Question: at which biaxial strain in the (001) plane does the minimum direct gap of MgZn3O4 (Cm) come to 1.001 eV, within 0.010 eV? I answer it with PBE calculations in GPAW 26.7.0. My choice is limited to 0, +1.5, +3 and +4.5 %.

Starting point 0 %. Result: 1.277 eV.

Since the first run sat at an extreme setting and gave too high a value, only one direction is left to search. The next run used +3 %. It gave 1.101 eV.

A linear estimate gives about +4.7 %. I take +4.5 %, the nearest setting, and get 1.002 eV.

This is close enough to 1.001 eV. The search ends after three runs.

All runs described above are listed below in the order I made them.

| strain (%) | minimum direct gap (eV) |
|---|---|
| 0 | 1.277 |
| 3 | 1.101 |
| 4.5 | 1.002 |